**Locating a crystal with a chosen density among crystals of two elements**

Which of 11 crystals of two elements has a density of 4.77 g/cm³, within 0.20 g/cm³? We answer this by calculating one candidate at a time with PBEsol+D3 in VASP. The following table gives the known mean atomic mass of the candidates.

| candidate | mean atomic mass (u) |
|---|---|
| YCu (CsCl type) | 76.2 |
| Sc2C (antifluorite) | 34.0 |
| ZnS (P6_3mc) | 48.7 |
| YSb (rock salt) | 105.3 |
| LaTe (rock salt) | 133.3 |
| TiC (WC type) | 29.9 |
| BN (R3m) | 12.4 |
| PdPt (R-3m) | 150.8 |
| BN (zinc blende) | 12.4 |
| ScGa3 (Cu3Au type) | 63.5 |
| CaCl2 (rutile) | 37.0 |

To guide the choice, we rely on a trend seen in earlier results for crystals of two elements: where the mean atomic mass is higher, the density is mostly higher as well.

Run 1: BN (zinc blende), which gives 3.53 g/cm³.

Since we are below the target, we move to a higher mean atomic mass. TiC, at 29.9 u, gives 4.79 g/cm³.

This value matches the target of 4.77 g/cm³, so the crystal is the one sought, and we stop here.